# Setting the biaxial strain in the (11-20) plane to get the target band gap for LiAlO2 (R-3m)

The question was what biaxial strain in the (11-20) plane brings the band gap of LiAlO2 (R-3m) to 6.61 eV, give or take 0.01 eV. I searched for the answer with LDA in VASP. Any run I do has to be at one of -0.5, 0, +0.5 and +1 %, as no other settings are possible.

I began with 0 %, which gave 6.78 eV. The value was above the target. Since a single run doesn't show the direction, I made a second one at +0.5 %, which gave 6.70 eV. A linear estimate from the two latest runs gives about +1.06 %. The nearest available setting is +1 %, and there the result was 6.61 eV. This meets the target of 6.61 eV within the tolerance, and I ended the search after three runs.